Here we search for the biaxial strain in the (110) plane that brings the strain normal to the plane of BaZrO3 (cubic perovskite) to -1.009 %, to within 0.100 %. Each trial is a calculation with PBE in VASP 6.6.1. Only -1.6, -0.8, +0.8 and +1.6 % are available as settings for the runs, and any answer must be chosen from among them.

A first run at -1.6 % gives us 1.079 %.

Since the result so far is too high and since a crystal that is stretched in a plane usually gets thinner across it, the sensible next step is +0.8 %. Running it gives -0.526 %.

The last two runs define a straight line that crosses the target at around +1.52 %. At +1.6 %, the closest setting to that, the result is -1.040 %.

The result lies within the tolerance, which means the search is finished. Reaching -1.009 % took three runs.